**Screening crystals that contain sodium by density**

We search among 15 crystals that contain sodium for one with a density of 3.00 g/cm³ within 0.20 g/cm³, computing one candidate at a time with PET-OMAD-S+D3(BJ) in UPET 0.3.1.

We start from the mean atomic mass, which is known for all candidates:

```
candidate      structure  mean atomic mass (u)
Cs2NaInCl6         Fm-3m                 61.63
Cs2NaLaBr2Cl4     I4/mmm                 72.93
Na2O               Pn-3m                 20.66
NaF            rock salt                 20.99
NaHS                 R3m                 18.69
NaTaO3            P4/mbm                 50.39
Na3TeF             Pm-3m                 43.11
NaHS              P2_1/m                 18.69
Na2CO3          P6_3/mmc                 17.66
Na2HgO2           I4/mmm                 55.71
NaInW2O8              P2                 52.79
NaNO3               R-3c                 17.00
NaTaSeS            P-6m2                 78.74
NaBr           rock salt                 51.45
NaLaTi2O6         P4/mmm                 35.36
```

Earlier results for crystals that contain sodium show that those with a higher mean atomic mass mostly have a higher density. This guides the choice of the next candidate.

Candidate one is NaNO3, which yields 2.34 g/cm³. Since the result is too low, we go to a higher mean atomic mass: NaF, at 20.99 u, gives 2.91 g/cm³. This crystal is the one the search looks for, and the search ends after two runs.